Our goal: tune the strain along [010] under uniaxial stress until the transverse strain of KLiTa2O6 (Pmm2) comes to 0.207 %, to within 0.040 %. Each run is a MACE-MPA-0 calculation done in MACE 0.3.16. The settings we can run are -1.6, -0.8, +0.8 and +1.6 %, and those are the only ones available to us.

First we try -1.6 %. The result is 0.448 %. The result is too high. It helps to recall that a crystal that is stretched in one direction usually shrinks across it. Following that, we try -0.8 %, which gives 0.214 %. That is within the tolerance of the target, so the search ends here.